**Formation energy across crystals that contain titanium**

Among 11 crystals that contain titanium, I searched for one with a formation energy of -0.429 eV/atom, within 0.020 eV/atom. The calculations used PET-OMat-S in UPET 0.3.1, one candidate per run. The mean nearest-neighbour distance of every candidate is already known from earlier calculations. I have listed them below.

| candidate | structure | mean nearest-neighbour distance (Å) |
|---|---|---|
| TiNbMoC2 | R3m | 2.140 |
| TiMo3 | P4/mmm | 2.733 |
| Y2Zr3Hf2Ti | Fmm2 | 3.122 |
| Ti3TaSi3Ge | Pm | 2.513 |
| Ti2PdSi3 | C222 | 2.571 |
| Ti3NiSi8 | Cmmm | 2.512 |
| HfTiAg3 | P4mm | 2.859 |
| TiAlCoNi | P4mm | 2.528 |
| TiCoNiRu | F-43m | 2.558 |
| TiTaNb5Ru7 | Amm2 | 2.664 |
| Ti2AlMo | Heusler | 2.751 |

Among crystals that contain titanium, a larger mean nearest-neighbour distance mostly goes with a higher formation energy. That is what earlier results show. It guided my choice here.

Ti3TaSi3Ge came first. Its formation energy is -0.633 eV/atom. That is too low. So the next candidate has a larger mean nearest-neighbour distance: TiMo3, at 2.733 Å. It gives -0.099 eV/atom. A straight line through the last two results puts the target at a mean nearest-neighbour distance of about 2.597 Å. Ti2PdSi3 comes nearest among those left, at 2.571 Å. It gives -0.503 eV/atom. This falls short. TiTaNb5Ru7 has a larger mean nearest-neighbour distance, 2.664 Å, so I tried it next. It gives -0.279 eV/atom. The short answer is that the search found nothing. In total it took four runs. Based on what we computed and on the search rule, the mean nearest-neighbour distance we need lies between 2.571 Å and 2.664 Å. I went through the candidates we had not tried yet. None of them has a mean nearest-neighbour distance in that range. The best we got was -0.503 eV/atom, for Ti2PdSi3.